At which share of Nb replaced by Cr does the mean nearest-neighbour distance of TaNbN2 (P-6) come to 2.089 Å, within a tolerance of 0.006 Å? To answer this, a series of SevenNet-0 calculations was run in SevenNet. Calculations are available only at 0, 33.3, 66.7 and 100 %, so the answer can be given only in terms of these settings.

The search begins at 0 %, where the calculation yields 2.099 Å. The opening run used a setting at the limit of the range, and its value turned out to be too high. This left only one side of the range open, so the search moved on to 66.7 %, where the value was 1.998 Å. The target therefore lies between the results at 0 % and 66.7 %, so the next run is made at 33.3 %, between the two, and gives 2.085 Å. This falls within the tolerance around the target of 2.089 Å, so the search closes after three runs.